### Si6SnPb (R3m): setting density by biaxial strain in the (0001) plane

Search over biaxial strain in the (0001) plane for Si6SnPb (R3m). Target density: 4.22 g/cm³ ± 0.01 g/cm³. Method GFN1-xTB, program tblite 0.8.0. Runs are possible only at -1.5, -1, -0.5 and 0 %.

Starting at 0 %: 4.17 g/cm³.

Current result: too low. Because stretching a crystal usually lowers its density, -0.5 % is the setting to try next. The run gives 4.20 g/cm³.

The last two runs put the target at about -0.83 % on a straight line. The closest setting, -1 %, gives 4.23 g/cm³.

The target is met within tolerance after three runs. No further runs.